The search runs over 12 crystals of two elements. The target shear modulus is 113.1 GPa, within 4.0 GPa. One candidate at a time gets a MACE-MPA-0 calculation in MACE. Here is the volume per atom of each candidate. We know these from earlier calculations.

```
candidate  structure  volume per atom (Å³)
Si3Ge           P3m1                 21.20
Ni4Pd           R-3m                 11.98
MgCd          P4/mmm                 21.69
HgS        rock salt                 21.87
TiAl3         I4/mmm                 15.57
WB2           P6/mmm                  8.75
CoCu3           Imm2                 11.71
BeSe        wurtzite                 17.90
RuO2            Pa-3                 10.03
Al3Cu         P4/mmm                 15.06
Nb2Re           Fmmm                 16.96
MgRh       CsCl type                 15.40
```

Among crystals of two elements, earlier results link the two properties. A larger volume per atom mostly comes with a lower shear modulus. That guides the next choice.

Take HgS first. It gives 20.2 GPa. That is too low. So we want a crystal whose volume per atom is smaller. We take CoCu3, with a volume per atom of 11.71 Å³. It gives 53.8 GPa. The result is too low, so the next volume per atom should be smaller. WB2 has 8.75 Å³. It gives 140.0 GPa. Use the last two results for a linear estimate. It gives a volume per atom near 9.67 Å³. The best match left is RuO2, at 10.03 Å³, which gives 115.3 GPa. This is close enough to 113.1 GPa. So this crystal is the one we wanted.